# The mean nearest-neighbour distance of Si3SnC4 (P-43m) as a function of pressure

At which pressure does the mean nearest-neighbour distance of Si3SnC4 (P-43m) come to 1.9071 Å, within 0.0020 Å? We answer this with r2SCAN calculations in GPAW 26.7.0. Calculations are available only at 0, 4, 8 and 12 GPa.

We begin at 0 GPa, which gives 1.9423 Å. It is known that pressure usually brings the atoms closer together. As the result was too high, the search moved to 8 GPa and obtained 1.9181 Å. The linear estimate from the last two runs places the target near 11.6 GPa. We run at 12 GPa, the closest available setting, and obtain 1.9073 Å. The result meets the target of 1.9071 Å within the tolerance, ending the search after three runs.